# Crystals of three elements screened for a prescribed minimum direct gap

The aim is to identify which of 11 crystals of three elements has a minimum direct gap of 7.17 eV within 0.20 eV. Candidates are calculated one after another with PBE in Quantum ESPRESSO. Relaxed structures from PBEsol served as input for the calculations reported here. For all candidates, the mean atomic mass is available in advance, as listed below.

```
candidate  structure  mean atomic mass (u)
MgCd2O3         P3m1                    50
NaHF2           R-3m                    15
Ti2N2O        Cmc2_1                    28
Y2Si2O7       P2_1/m                    31
Al3B2N5          R3m                    17
Ba4Ta2O9      P6_3/m                    70
Na2SiO3       Cmc2_1                    20
NaClO3        P2_1/m                    21
GaAlP2            Cm                    40
Zn2NCl         P-4m2                    45
Cd7Se2S5         R3m                    79
```

Candidates are selected using a trend found in earlier results for crystals of three elements: those with a higher mean atomic mass mostly have a smaller minimum direct gap.

The search starts with MgCd2O3, which gives 0.29 eV.

The last result falls short of the target. A candidate with a lower mean atomic mass is therefore calculated: NaHF2 (15 u), which yields 7.21 eV.

This crystal is therefore accepted as the one looked for, and the search is concluded.